To find where the in-plane stress of NbWS4 (P-6m2) comes to 1.31 GPa, within 0.30 GPa, we vary the biaxial strain in the (0001) plane and calculate each setting with PBE+D3(BJ) in the unnamed plane-wave code. Each candidate setting must come from this list: -1, -0.5, +0.5 and +1 %.

The search opens at −0.5 % with a result of −1.38 GPa. The current value is too low. It is known that more stretching needs more tensile stress, so the search shifts to +1 % and finds 2.63 GPa. Fitting a straight line to the last two runs, we expect the target at about +0.51 %. The run at +0.5 %, the nearest setting, returns 1.34 GPa. That meets the target of 1.31 GPa within the tolerance, so no further runs are needed.